The question is which of 11 crystals that contain aluminium reaches a formation energy of -1.25 eV/atom, with a tolerance of 0.06 eV/atom. Candidates are calculated individually with r2SCAN in the unnamed code.

The volume per atom of each candidate is known from earlier calculations and is listed below.

```
candidate,structure,volume per atom (Å³)
Al4AgAu2Pt,P2_1,16.81
Al4GaAs5,Cm,22.86
AlCuRu2,Pmm2,13.26
Al6Cu3PtRu2,P4/mmm,13.32
Al2In2Sb3As,Imm2,25.03
Al2GaN3,P3m1,10.73
AlFe6SnC2,Fm-3m,11.35
Al10WMo,P321,15.12
Sc4AlInN6,Cmmm,11.16
Al6PN5,P3m1,11.73
Al2InCu3O6,C2/m,11.06
```

To steer the search, the trend from earlier results for crystals that contain aluminium is used. Where the volume per atom is larger, the formation energy is mostly higher as well. The search starts with Al4AgAu2Pt, which gives -0.48 eV/atom. The result is too high, so the next candidate has a smaller volume per atom: AlFe6SnC2, at 11.35 Å³. It gives 0.10 eV/atom. The value for AlFe6SnC2 went the wrong way, which shows that volume per atom does not fully determine the result. The search continues. To bring the value down, Al2GaN3 is calculated next, with a smaller volume per atom of 10.73 Å³. It yields -1.30 eV/atom. The result matches the target of -1.25 eV/atom within the tolerance, so this crystal is the one sought.